This search asks which of 10 films that contain germanium has an electron affinity of 4.488 eV to within 0.100 eV. Candidates are calculated one by one with PBE, using VASP. From earlier calculations, the candidates have the following band gaps.

| candidate | crystal structure | film | band gap (eV) |
|---|---|---|---|
| ZrGeO4(001) | – | 11 Å, O at the surface | 3.624 |
| Ge4Se5S3(100) | C2 | 5.1 Å | 0.793 |
| Si2GeSnC2(010) | Cm | 7.0 Å | 0.258 |
| GeSiC2(110) | I-42d | 7.9 Å, H-capped | 2.286 |
| GeO2(001) | rutile | 4.4 Å | 0.576 |
| Zn3GeO4(11-20) | R3m | 5.1 Å | 1.383 |
| SiGe2(100) | Pmn2_1 | 8.0 Å, H-capped | 1.256 |
| HfGeTe4(110) | Cmc2_1 | 11.5 Å | 0.525 |
| GeSnO4(001) | P2_1/c | 7.7 Å | 1.211 |
| GeSn2Te2Se(010) | P2_1/m | 4.3 Å | 0.832 |

For films that contain germanium, earlier results suggest that as the band gap rises, the electron affinity tends to fall. That helps in choosing which candidate to try.

The search begins with GeO2(001). Its calculated electron affinity is 6.363 eV. Too high, so we pick a larger band gap. For GeSiC2(110), with 2.286 eV, we get 2.554 eV. A linear estimate from the last two results places the target near a band gap of 1.418 eV. The closest remaining candidate is Zn3GeO4(11-20), with 1.383 eV. It gives 4.374 eV. From the last two results, a linear estimate suggests a band gap of about 1.326 eV. We take SiGe2(100), the nearest remaining crystal at 1.256 eV, and get 3.329 eV. The rule of thumb fails for SiGe2(100), whose result lies further from the target. So the band gap is only part of the story, and we go on. We need a higher value, so we choose Ge4Se5S3(100) with its smaller band gap of 0.793 eV. It gives 4.542 eV. So this is the crystal that matches the target of 4.488 eV, and the search ends.